## Selection of a crystal with a target minimum direct gap from crystals that contain calcium

A minimum direct gap of 4.853 eV, within 0.200 eV, was sought among 14 crystals that contain calcium by calculating one candidate at a time with r2SCAN in VASP. For each candidate, the formation energy is known from previous calculations and is shown in the table below.

| candidate | structure | formation energy (eV/atom) |
|---|---|---|
| Ca2NbBiO6 | I4/m | −2.622 |
| Ca2SiO4 | Pnma | −3.355 |
| Cs4CaPb3Br12 | Im-3m | −1.783 |
| CaMg2CdS4 | Cm | −1.533 |
| Ca3SiTe | P-6m2 | −0.901 |
| CaAg2SiO4 | I-42m | −1.994 |
| CaTi2PbO6 | Pmm2 | −3.014 |
| CaMgAsCl | Pmm2 | −1.471 |
| CaZn3O4 | R3m | −1.919 |
| CaMgFeH6 | F-43m | −0.436 |
| CaTeO4 | Cmcm | −1.841 |
| Sr2CaHf3O9 | P4/mmm | −3.675 |
| CaZn2O3 | I4/mmm | −2.047 |
| Ba2CaTi3O9 | P-3m1 | −3.430 |

For crystals that contain calcium, earlier results indicate that the minimum direct gap is mostly smaller where the formation energy is higher. This was taken into account when the candidates were chosen. For CaMgFeH6, the first candidate, the calculation gave 2.176 eV. Too low a result led to the choice of a crystal with a lower formation energy, namely Ca2NbBiO6 (−2.622 eV/atom), which yielded 2.339 eV. A crystal with a lower formation energy was needed after this low value, and Sr2CaHf3O9, at −3.675 eV/atom, was calculated, giving 4.653 eV. This crystal was therefore identified as the one sought, after three runs.